We look for the pressure that brings the density of TiN (rock salt) to 5.42 g/cm³ within 0.01 g/cm³, using PBE in Quantum ESPRESSO 7.5. The set of possible settings consists of 0, 3, 6, 9 and 12 GPa and nothing in between.

We start at 0 GPa and obtain 5.36 g/cm³.

The current result is too low. We use the fact that pressure raises the density and choose 6 GPa as the next setting. This run gives 5.48 g/cm³.

A linear estimate puts the target at about 3.0 GPa. The closest available setting is 3 GPa, which yields 5.42 g/cm³.

We accept this result, since it falls within the tolerance around the target 5.42 g/cm³. The search ends after three runs.